The task is to bring the band gap of TaAlO4 (C2/m) to 3.98 eV, within 0.01 eV, by changing the strain along [010] under uniaxial stress. Each run is a PBE calculation in CP2K. The choice is limited to 0, +1.5, +3 and +4.5 %. A run at a setting in between is not possible.

At 0 %, the first run gives 4.14 eV. We started at an extreme setting. The value there is too high. This leaves settings on one side only. Next comes +3 %, with a result of 4.03 eV. By a straight line through the last two runs, the target lies near +4.4 %. The nearest setting is +4.5 %. It yields 3.98 eV. The value matches 3.98 eV within the tolerance, and no further run is needed.